## Density of InAlN2 (P-4m2) as a function of pressure

Runs in VASP with PBEsol are used to find the pressure at which the density of InAlN2 (P-4m2) comes to 5.543 g/cm³, to within 0.010 g/cm³. Runs are possible only at 0, 1.5, 3 and 6 GPa.

The search begins at 0 GPa, which gives 5.520 g/cm³. 1.5 GPa is tried next because the value so far is too low and pressure raises the density. The result is 5.569 g/cm³. No setting meets the tolerance. The target of 5.543 g/cm³ lies between the results for 0 GPa and 1.5 GPa, which are neighbouring settings, but neither is close enough. The nearer is 0 GPa, at 5.520 g/cm³. A straight line between the two results reaches 5.543 g/cm³ at about 0.7 GPa.